At which biaxial strain in the (111) plane does the mean nearest-neighbour distance of SrZrO3 (cubic perovskite) come to 2.246 Å, within 0.001 Å? Runs with WC in SIESTA 5.4.2 were made to find out. Only the settings 0, +1, +2 and +3 % were available for the runs.

A first run at 0 % gave 2.241 Å. With the value so far too low, the search moved to the side indicated by the physics, because stretching a crystal usually moves its atoms apart. The run at +2 % gave 2.252 Å. A linear estimate from the last two runs put the target at about +0.9 %. The run was made at +1 %, the nearest available, and gave 2.246 Å. The result fell within the tolerance, and no further runs were needed.